### Searching elemental crystals for a given Debye temperature

Which of these 9 elemental crystals has a Debye temperature of 102.3 K, within 10.0 K? We calculate the Debye temperature one candidate at a time with PBE in GPAW.

Here is the volume per atom of each candidate, as found in earlier calculations.

| candidate | volume per atom (Å³) |
|---|---|
| Rh (hcp) | 14.2 |
| Pb (diamond) | 43.5 |
| Tl (hcp) | 31.1 |
| Ti (fcc) | 17.3 |
| Sc (fcc) | 24.6 |
| Au (hcp) | 18.2 |
| Sb (Pm-3m) | 30.0 |
| In (fcc) | 27.1 |
| Ge (P4_32_12) | 21.6 |

We can use what is known for elemental crystals. In earlier results, those with a larger volume per atom mostly had a lower Debye temperature, so that is how we pick.

1. Starting with Sc, we get 311.4 K.
2. Above the target, so a larger volume per atom is next: Pb with 43.5 Å³. Result: 100.9 K.

That is close enough to 102.3 K. This crystal is the answer, and the search took two runs.